Search over strain along [0001] under uniaxial stress for the mean nearest-neighbour distance of ScAl2GaO6 (P-3m1)

Looking for the strain along [0001] under uniaxial stress that gives ScAl2GaO6 (P-3m1) a mean nearest-neighbour distance of 1.899 Å (within 0.001 Å). Using r2SCAN in VASP 6.6.1. We can compute at -3, -1.5, 0, +1.5 and +3 % and at no other settings.

Initial setting 0 %. Got 1.901 Å. -1.5 % is next, because stretching a crystal usually moves its atoms apart and the value so far is too high. It gives 1.894 Å. No setting meets the target. The target of 1.899 Å lies between the results for -1.5 % and 0 %. Neither result is within the tolerance. The closest is 0 %, with 1.901 Å. A straight line between the two results reaches 1.899 Å at about -0.4 %.